This search examines 15 crystals that contain selenium for a density of states near the Fermi level of 0.32 states/eV per atom, with a tolerance of 0.02 states/eV per atom. Each candidate is calculated individually with PBE, using Quantum ESPRESSO 7.5. The geometries were taken from an earlier relaxation with PBEsol. The mean atomic mass of each candidate is already known and is listed below.

| candidate | mean atomic mass (u) |
|---|---|
| Pt3TeSe4S (Cm) | 118 |
| CoPdSeO (R3m) | 65 |
| RuPbSeO3 (Amm2) | 73 |
| FeSe3C (R-3c) | 61 |
| Cu2SeS (R3m) | 60 |
| Bi2P2Se3 (R-3m) | 102 |
| AgSe (zinc blende) | 93 |
| HgPbTeSe (R3m) | 154 |
| Fe3CoSe2S2 (Pm) | 56 |
| Al2GaInSe6 (P-3m1) | 71 |
| TlCu4Se3 (P4/mmm) | 87 |
| NiAgSe2S2 (P2/m) | 65 |
| ZnPbSeS (P4/mmm) | 96 |
| BaCoSeO (Cmcm) | 73 |
| Cd5TeSe2S2 (I4mm) | 91 |

Earlier results for crystals that contain selenium show that those with a higher mean atomic mass mostly have a lower density of states near the Fermi level. This guides the choice of candidates.

The search begins with ZnPbSeS, which gives 0.21 states/eV per atom.

The value is below the target. A lower mean atomic mass is therefore sought, and TlCu4Se3 (87 u) is calculated next, giving 0.33 states/eV per atom.

It is thus the crystal that was sought, and the search ends here.